In this protocol the effective hole mass of 13 crystals that contain gallium is calculated one crystal after the other with r2SCAN+rVV10 in VASP until one of them reaches 2.65 mₑ within 0.08 mₑ. The crystal structures were taken from an earlier relaxation with PBEsol. The starting point is the band gap of the candidates, taken from earlier calculations and given in the following table.

```
candidate            band gap (eV)
ScAlGaN3 (Imm2)               2.12
ScAl2GaN4 (Cm)                3.53
Al2GaBAs4 (P-42m)             0.75
Al2Ga3N5 (Cm)                 3.04
GaAlSb2 (I-42d)               1.09
ScGaN2 (P3m1)                 1.35
Y2ScGaN4 (R3m)                0.95
Sc2AlGa2N5 (R3m)              1.14
LuGa2InO6 (P-3m1)             2.51
YAl2GaN4 (Cm)                 2.60
Ga4Sb2AsP (Cm)                0.59
Mg4Ga2O7 (P6_3/mmc)           3.15
AlGa3In2P6 (Cm)               1.65
```

Among crystals that contain gallium, a larger band gap has in earlier results mostly gone together with a larger effective hole mass. The search uses this to decide which candidate to try.

We begin with Ga4Sb2AsP, and the calculation gives 0.10 mₑ.

Since the result lies below the target, we turn to a crystal with a larger band gap, namely Mg4Ga2O7 at 3.15 eV. It gives 2.65 mₑ.

This crystal thus meets the target within the tolerance, which concludes the search after two runs.